### Finding the share of Na replaced by Li at which NaRhO2 (R-3m) reaches a target volume per atom

At which share of Na replaced by Li does the volume per atom of NaRhO2 (R-3m) come to 9.9 Å³, within 0.1 Å³? This was determined from PBEsol calculations in SIESTA 5.4.2. Only the settings 0, 33.3, 66.7 and 100 % are accessible in the present set of runs.

We started at 100 %, which gives 9.4 Å³. 33.3 % was tried next, because the first run, made at the end of the range of settings, gave a value that was too low and left candidates on one side only. It gave 10.4 Å³. At 66.7 %, the setting closest to the linear estimate of 67 %, the result is 9.9 Å³. This lies within the tolerance, and the search for 9.9 Å³ ended after three runs.